For AlGaCu2O4 (Imm2), the minimum direct gap depends on the biaxial strain in the (001) plane. This search finds the biaxial strain in the (001) plane that gives a minimum direct gap of 1.92 eV, within 0.01 eV. The calculations are done with r2SCAN in VASP. Calculations are restricted to the settings -1, -0.5, 0, +0.5 and +1 %.

The starting setting is 0 %. The calculated value there is 1.85 eV. The first value falls short of the target. To find the direction, a second run is made at -1 %. Its result is 1.98 eV. Fitting a straight line to the last two runs gives an estimate of -0.54 %. The run is made at -0.5 %, the nearest available setting. The result is 1.92 eV. The result matches the target of 1.92 eV within the tolerance. No further runs are needed.